Finding a crystal with the right volume per atom among crystals of space group P4/nmm

Among 14 crystals of space group P4/nmm, we are looking for one with a volume per atom of 20.910 Å³, within 0.700 Å³. We compute the volume per atom for one crystal after another, using rev-vdW-DF2 in VASP.

We don't have to calculate the mean atomic mass. It is already known for all candidates:

```
candidate	mean atomic mass (u)
CaClF	31.51
CuO	39.77
AlAuTeSe	107.63
SnS	75.38
Bi2Te	181.85
MgCuO2	29.96
LaPbO	120.70
BaO	76.66
CuGeO2	42.04
BiIO	117.29
ZnCdO2	52.45
Cd2TeSe	107.85
SnPbTeSe	133.12
Zn3Se2S	64.36
```

Among crystals of space group P4/nmm, earlier results show that a higher mean atomic mass mostly comes with a larger volume per atom. This guides which candidate we try next. We start with CuO, and its volume per atom comes out as 11.819 Å³. With the value below the target, AlAuTeSe is tried next for its higher mean atomic mass of 107.63 u. The result is 23.312 Å³. The result exceeds the target. The next choice, SnS, has a lower mean atomic mass of 75.38 u and gives 25.164 Å³. That went the wrong way: SnS took us away from the target. The mean atomic mass is only a rough guide. Since the value is too high, the next candidate should have a lower mean atomic mass. We take CuGeO2, with 42.04 u, which gives 13.423 Å³. The linear estimate from the last two results is a mean atomic mass of about 63.30 u. We take Zn3Se2S (64.36 u), the closest one left, and get 21.420 Å³. That matches the target of 20.910 Å³, and we can stop after five runs.